At which biaxial strain in the (111) plane does the band gap of SrTiO3 (cubic perovskite) reach 3.226 eV, within 0.005 eV? Calculations with HSE06 in the unnamed code are used to find out. Relaxation of the structures was done separately, with r2SCAN, before the present calculations. Runs can be performed at -4.5, -3, -1.5 and 0 % and at no other settings.

The first run, at 0 %, gives 3.321 eV. A value too high at the extreme setting leaves settings on one side only. Of these, -3 % comes next. Its result is 3.290 eV.

The last step went the right way but not far enough. The next run, at -4.5 %, gives 3.227 eV. The target was 3.226 eV. This result is within the tolerance, so no further run is needed.

The following table summarises each run in turn, from first to last.

```
strain (%)  band gap (eV)
0                   3.321
-3                  3.290
-4.5                3.227
```